Searching films with (010) faces for a given electron affinity

Which of 13 films with (010) faces has an electron affinity of 2.4 eV, within 0.2 eV? The electron affinity is calculated with PBEsol in GPAW, one candidate at a time. Known values of the band gap, from earlier calculations:

```
candidate	crystal structure	film	band gap (eV)
PtGeO3(010)	Cc	17.6 Å	0.400
ZnCd3Te4(010)	Cm	9.0 Å	1.746
Ba2LaSbO6(010)	C2/m	6.1 Å	2.005
Rb4PdPtC4(010)	C2/m	5.3 Å	0.847
CaF2(010)	Pnma	8.9 Å	6.585
In3Sb2P(010)	Imm2	13.4 Å	0.343
Sc2S3(010)	C2/m	5.5 Å	1.408
CsBaI3(010)	Pnma	7.9 Å	3.471
SiGe3H(010)	–	13 Å, H-capped, H at the surface	0.307
In2SiSnO7(010)	Cm	8.9 Å	2.143
Sn2Sb2Te5(010)	Cm	6.2 Å	0.589
MgSiN2(010)	Pna2_1	16.2 Å	3.085
Mg2SeS(010)	Pmmn	16.0 Å	1.935
```

Among films with (010) faces, a larger band gap has mostly gone with a smaller electron affinity in earlier results. The choice follows this trend. The first candidate is PtGeO3(010), with an electron affinity of 5.4 eV. Above the target. CsBaI3(010) has a larger band gap, 3.471 eV, and gives 2.0 eV. A linear estimate from the last two results gives a band gap of about 3.110 eV. The closest remaining candidate is MgSiN2(010), with 3.085 eV. It gives 2.5 eV. That matches 2.4 eV within the tolerance. The search stops after three runs.